Our question is at what strain along [11-20] under uniaxial stress the density of SiGe (R-3m) reaches 3.963 g/cm³, allowing a tolerance of 0.004 g/cm³. To answer it, we run calculations with Tersoff in LAMMPS. Only -2, -1, 0, +1 and +2 % are available as settings for the runs, and any answer must be chosen from among them.

We begin with a first run at -2 %, which gives 3.973 g/cm³.

With a value that is too high, we can use what physics tells us to pick the next setting. In this case stretching a crystal usually lowers its density, which points toward -1 %, and that setting gives 3.951 g/cm³. No setting hits the target 3.963 g/cm³ within the tolerance. It lies between the results for -2 % and -1 %, two neighbouring settings, and -2 % is the nearer of them, with 3.973 g/cm³. A straight line between those two results would meet the target at about -1.5 %.